Finding the thickness of a film with (110) faces that gives AlP (zinc blende) its wanted minimum direct gap

For AlP (zinc blende), we search for the thickness of a film with (110) faces that brings the minimum direct gap to 2.441 eV, within 0.009 eV. Each run uses HSE06@PBE in GPAW. We use crystal structures that PBEsol relaxed beforehand. The available runs use 3.9, 7.7, 11.6 and 15.5 Å, and nothing lies in between.

At 15.5 Å, the first calculation yields 2.417 eV. The search starts at the end of the available range, but the value there is too low. As a result, every remaining candidate lies on one side, and 11.6 Å comes next. It yields 2.440 eV. The result falls within the tolerance, which completes the search.